## Which pressure gives MgZn4CuO6 (P3m1) the wanted volume per atom

Target: a volume per atom of 11.88 Å³ ± 0.03 Å³ for MgZn4CuO6 (P3m1), by adjusting the pressure. Calculations: CHGNet 0.3.0, the chgnet package. Runs are restricted to 0, 2, 4 and 8 GPa, and no other settings can be requested.

The search begins at 0 GPa, with a result of 12.27 Å³.

The value so far is too high. Since pressure lowers the volume per atom, the next setting is 2 GPa, which gives 12.06 Å³.

A straight line through the two latest runs hits the target near 3.7 GPa, so the next run is at 4 GPa. It gives 11.87 Å³.

This is within the tolerance, so the search ends.

For reference, the runs described above are listed here in order of execution.

<table>
<tr><th>pressure (GPa)</th><th>volume per atom (Å³)</th></tr>
<tr><td>0</td><td>12.27</td></tr>
<tr><td>2</td><td>12.06</td></tr>
<tr><td>4</td><td>11.87</td></tr>
</table>